## Searching crystals that contain silicon for a target band gap

Which of 15 crystals that contain silicon has a band gap of 1.37 eV, within 0.20 eV? The band gap is calculated with G0W0@PBE in VASP, one candidate at a time. All structures were first relaxed with PBE. Only then were the listed properties calculated, with a different method.

The table below lists each candidate with its mean atomic mass, which is known in advance.

```
candidate	mean atomic mass (u)
MgGa2SiO6 (P-6m2)	28.8
TiSiN2O (Cc)	24.0
Si3GeO8 (Cmmm)	23.7
TiPtSi (half-Heusler)	90.3
Si5Ge (Imm2)	35.5
SiGe (P3m1)	50.4
Si5Ge6Sn (P-4m2)	57.9
SiGeS4 (I-4)	38.2
SiC7 (P-43m)	14.0
HfSi5C6 (P3m1)	32.6
SiGeN2O (Cm)	28.9
ZrSiN2O (Cc)	32.7
Si2GeSnO8 (P1)	31.3
YScSiGeO7 (P1)	31.5
ZrTiSi2N4O2 (P1)	28.3
```

To choose among the candidates, we use what earlier results for crystals that contain silicon show: a higher mean atomic mass mostly comes with a smaller band gap. The first candidate is YScSiGeO7, with a band gap of 6.57 eV. The value is too high. A higher mean atomic mass should help, so TiPtSi (90.3 u) is next. Its result is 1.28 eV. This crystal is the one that was looked for, so the search ends here.